This record addresses the following question: which of 8 films that contain phosphorus has an electron affinity of 3.679 eV, within 0.060 eV? The electron affinity is calculated for one candidate at a time with optB88-vdW in CP2K 2026.2. Prior to these calculations, all structures had been relaxed using PBE. Earlier calculations give the following values of band gap for the candidates.

```
candidate         crystal structure                    film  band gap (eV)
Ga2PN(11-20)                    R3m                   3.6 Å          2.173
B6P(0001)                      R-3m                   7.9 Å          1.216
Al3As2P(11-20)                 P3m1                   8.0 Å          1.373
SrZnPF(100)                       –  8 Å, Zn at the surface          1.201
B2PN(11-20)                    P3m1                   8.7 Å          1.022
Sr2ZnCdP2F2(100)                  –  8 Å, Cd at the surface          0.428
Sr2MgZnP2F2(100)                  –  8 Å, Mg at the surface          0.719
K3GaP2(110)                    C2/c                   7.3 Å          0.992
```

The search draws on a tendency seen in earlier results for films that contain phosphorus, where those with a larger band gap mostly also have a larger electron affinity.

The first calculation, for K3GaP2(110), yields 2.590 eV. Since the result is below target, Ga2PN(11-20) is chosen for its larger band gap of 2.173 eV. It gives 3.708 eV. As the result falls within the tolerance, this crystal is the one the search was for.